Task: find the biaxial strain in the (111) plane that gave CdTe (zinc blende) an in-plane stress of -0.7 GPa, to within 0.1 GPa. The calculations were done with PBEsol in SIESTA. Calculations were limited to the settings -2, -1, +1 and +2 %.

We began at +1 % and obtained 0.7 GPa. The result so far was too high. Since more stretching needs more tensile stress, the next run used -2 %, which gave -1.4 GPa. According to a straight line through the two latest points, the target lay near -1.0 %. A run at -1 %, as close to this as possible, gave -0.7 GPa. The value was within the tolerance of the target, which ended the search.